Among 9 crystals of space group Cm, one with a minimum direct gap of 4.37 eV, to within 0.20 eV, is sought. Each candidate is calculated in turn with HSEsol in VASP. Geometries were taken from a prior relaxation with r2SCAN.

The candidates and their known mean atomic masses are:

```
candidate	mean atomic mass (u)
ZrHfTi2O8	41
Sc2AlGaS6	38
Si6Ge5C	45
Sc2AlGaSe6	66
ZrHfGe2O8	45
Al2SiGeO7	24
Sc3AlInN5	35
ScAl2InO6	31
In6AsP5	77
```

Earlier results for crystals of space group Cm show that those with a higher mean atomic mass mostly have a smaller minimum direct gap. This trend guided the choice of candidates.

For Sc3AlInN5, the first candidate, the minimum direct gap comes out as 2.61 eV. The target lies above this value, so Al2SiGeO7, at a lower mean atomic mass of 24 u, is calculated next: 5.58 eV. A straight line through the last two results puts the target at a mean atomic mass of about 28 u. ScAl2InO6 comes nearest among those left, at 31 u, and gives 4.37 eV. This is the crystal that was looked for, and the search ends.